Among 11 crystals that contain indium, one with an elastic constant C12 of 98.1 GPa within 5.0 GPa is searched for. Each candidate is calculated in turn with PET-OMAD-S using UPET 0.3.1. Earlier calculations give the following values of volume per atom for the candidates.

\begin{tabular}{lr}
\hline
candidate & volume per atom (Å³) \\
\hline
Sc3InC (Pm-3m) & 18.3 \\
GaIn4P5 (I-4m2) & 24.3 \\
InAg6Sn (P4/mmm) & 18.0 \\
GaInSbN (P3m1) & 21.4 \\
InCuGe (half-Heusler) & 19.5 \\
In3SbAs2 (P3m1) & 30.3 \\
Al2GaInBN5 (R3m) & 10.7 \\
Ga3InAs4 (P-4m2) & 24.0 \\
In2O3 (R-3m) & 26.4 \\
AlIn2N3 (P-3m1) & 11.1 \\
Li2InCd (F-43m) & 18.4 \\
\hline
\end{tabular}

For crystals that contain indium, earlier calculations indicate that the elastic constant C12 is mostly lower where the volume per atom is larger. Candidates are selected with this in mind.

The first candidate is Li2InCd, with an elastic constant C12 of 36.4 GPa.

This is too low, so a crystal with a smaller volume per atom is taken next: Al2GaInBN5, with 10.7 Å³. It gives 254.6 GPa.

A straight line through the last two points meets the target at a volume per atom of about 16.2 Å³. The nearest remaining crystal is InAg6Sn (18.0 Å³), which gives 95.0 GPa.

The search among the crystals ends here, since this one fulfils the condition.